Finding the biaxial strain in the (001) plane that gives LuYV2O8 (I-4m2) the wanted density

Here's a search for the biaxial strain in the (001) plane at which LuYV2O8 (I-4m2) has a density of 5.11 g/cm³ (tolerance 0.01 g/cm³). All runs are PET-OMAD-S+D3(BJ), done in UPET. Runs are limited to 0, +1, +2 and +3 %, and no other settings are available.

I started at +2 % and got 5.18 g/cm³. The value so far is too high. Since stretching a crystal usually lowers its density, the next setting to try is +3 %, which gave 5.11 g/cm³. The search ends at +3 %, with 5.11 g/cm³ against 5.11 g/cm³, after two runs in total.